One candidate at a time, PBE runs in Quantum ESPRESSO 7.5 look for a crystal among 10 films that contain boron with an electron affinity of 3.837 eV, within 0.030 eV.

The band gap of every candidate is known from earlier calculations and listed below.

| candidate | crystal structure | film | band gap (eV) |
|---|---|---|---|
| AlGa2B2P5(11-20) | R3m | 3.6 Å | 1.380 |
| InB2Sb3(100) | Imm2 | 3.9 Å | 0.965 |
| B7P5N2(110) | – | 11 Å, N at the surface | 0.396 |
| CsBSe3(001) | P2_1/c | 12.2 Å | 1.542 |
| B3AsP2(110) | – | 10 Å, As at the surface | 0.537 |
| Ga3B2SbAs4(11-20) | R3m | 7.7 Å | 0.850 |
| AlB2P3(11-20) | P3m1 | 3.4 Å | 1.517 |
| Al2GaB3P3N3(10-10) | P31m | 4.8 Å | 1.478 |
| AlBN2(11-20) | R3m | 4.3 Å | 0.885 |
| In2B2SbP3(11-20) | – | 7 Å, Sb at the surface | 0.364 |

For films that contain boron, earlier results suggest that the electron affinity is mostly smaller where the band gap is larger, so the choice follows the band gap. The first candidate, Ga3B2SbAs4(11-20), gives 4.067 eV. To come down, the next choice is InB2Sb3(100), whose band gap of 0.965 eV is larger. It gives 3.819 eV. That matches the target of 3.837 eV, so this is the crystal sought, found after two runs.